We ask at which biaxial strain in the (001) plane the mean nearest-neighbour distance of ZnCdO2 (P-4m2) reaches 2.033 Å, within 0.001 Å. PBEsol calculations in VASP answer this. Calculations are available only at -2.4, -1.2, 0, +1.2 and +2.4 %.

The first run, at 0 %, gives 2.036 Å. The value so far is too high. Since stretching a crystal usually moves its atoms apart, the next run uses -1.2 %. It gives 2.033 Å. It matches the target of 2.033 Å within the tolerance. No further runs are needed.